## Which strain along [100] under uniaxial stress puts the uniaxial stress of CaZn2Cu3 (Cmmm) where we want it

At what strain along [100] under uniaxial stress does CaZn2Cu3 (Cmmm) reach a uniaxial stress of 1.22 GPa, to within 0.30 GPa? Calculations with r2SCAN in GPAW 26.7.0 can settle this. For this one, runs can be done at -3, -1.5, +1.5 and +3 % and nowhere in between.

At -1.5 % the result is -1.45 GPa. The value so far is too low. Since more stretching needs more tensile stress, the next setting to try is +3 %, and that gives 2.38 GPa.

The linear estimate through the last two runs is about +1.6 %. Running the nearest setting, +1.5 %, gives 1.15 GPa. The result is within the tolerance around the target, which ends the search after three runs.